Question: at which share of Ru replaced by Ir does the volume per atom of Ru (hcp) reach 13.57 Å³, within 0.04 Å³? Calculations with PBEsol in VASP are used to find out. Runs can be done only at 0, 25, 50, 75 and 100 %.

First run at 75 %: 13.92 Å³. With the value above target, the next run goes to 50 % to see the trend. It gives 13.70 Å³. On a linear estimate the target lies at about 35 %. The closest setting that can be run is 25 %: 13.50 Å³. Neither 25 % nor 50 % comes within the tolerance, though 13.57 Å³ lies between their results and no setting lies between them. Nearest: 25 %, with 13.50 Å³. Drawing a straight line between the results gives about 34 %.